In this section, 8 films that contain arsenic were searched for one with a work function of 1.77 eV to within 0.04 eV. The runs were made one after another with PBE in VASP.

Values of the mean nearest-neighbour distance, known for each candidate from earlier work, are given in the table below.

| candidate | crystal structure | film | mean nearest-neighbour distance (Å) |
|---|---|---|---|
| Ni4As2IBr(11-20) | – | 8 Å, Br at the surface | 2.37 |
| Zn2As3I(001) | C2/c | 15.4 Å | 2.52 |
| NaSn2As2(11-20) | R-3m | 6.1 Å | 2.74 |
| LaIr2As2(100) | P4/nmm | 6.5 Å | 2.60 |
| NiAs2(311) | fluorite | 8.8 Å | 2.43 |
| AlAs(001) | – | 8 Å, Al at the surface | 2.60 |
| K2CuAs(010) | Cmcm | 7.6 Å | 2.74 |
| GaIn2Sb2As(010) | Imm2 | 6.7 Å | 2.71 |

Among films that contain arsenic, a larger mean nearest-neighbour distance had mostly gone with a smaller work function in earlier results. The choice of candidates followed this trend.

Starting with AlAs(001), the calculation gave 4.83 eV.

As the value was above the target, K2CuAs(010) was calculated next, having a larger mean nearest-neighbour distance, 2.74 Å. It gave 1.75 eV.

The search ended with K2CuAs(010), whose value of 1.75 eV was close enough to 1.77 eV.